### Finding the shear strain between [100] and [010] that gives BaSrZr2O6 (Amm2) a target minimum direct gap

The question is which shear strain between [100] and [010] brings the minimum direct gap of BaSrZr2O6 (Amm2) to 3.552 eV within 0.007 eV. I calculate this with PBE in CP2K. The crystal structures had been relaxed with PBEsol before these calculations. My calculations cover 0, +1.12, +2.25 and +3.38 % and nothing else.

My first run is at +2.25 % and yields 3.505 eV. The result lies below the target, but the direction is not yet clear from one run, so I try +3.38 %. That gives 3.447 eV. A straight line through the last two runs reaches the target at about +1.3 %. The nearest available setting is +1.12 %, which gives 3.556 eV. That is close enough to the target of 3.552 eV, and the search ends here.